## Films that contain zinc: search for a given ionisation energy

Among 15 films that contain zinc, we looked for an ionisation energy of 6.26 eV to within 0.10 eV, calculating one candidate at a time with PBEsol in GPAW. Each candidate's band gap had been calculated earlier. These values are given below.

```
candidate,crystal structure,film,band gap (eV)
ZnCdSnO4(010),–,"10 Å, Zn at the surface",1.039
K4ZnAs2(11-20),R-3m,11.4 Å,0.540
ZnSiP2(11-20),P3m1,7.5 Å,0.485
ZnCd3Se3S(010),Cm,10.4 Å,1.529
Mg5Zn3Cu2O10(11-20),–,"8 Å, Cu at the surface",0.241
MgZn2HgS4(11-20),P3m1,3.9 Å,2.449
ZnCdSeS(11-20),R3m,4.1 Å,2.227
Zn5SeS4(100),Imm2,7.7 Å,2.346
BaZnAsF(100),P4/nmm,6.3 Å,0.602
NaZnP(100),P4/nmm,6.0 Å,0.462
ZnCdSe2(010),Pmc2_1,7.2 Å,1.596
HfZnO3(11-20),R3c,10.6 Å,2.905
ZnSiN2(100),Pna2_1,10.5 Å,2.077
ZnCd2Te2Se(11-20),P3m1,4.4 Å,2.007
Zn3Cd2F10(001),–,"8 Å, Cd at the surface",2.754
```

Among films that contain zinc, a larger band gap had mostly gone with a higher ionisation energy in earlier results, and we chose candidates accordingly.

The search began with Zn5SeS4(100). Its ionisation energy was 5.98 eV. Since the result was too low, we chose MgZn2HgS4(11-20), with a larger band gap (2.449 eV). Its result was 6.20 eV. The result was within the tolerance, and the search ended with this crystal.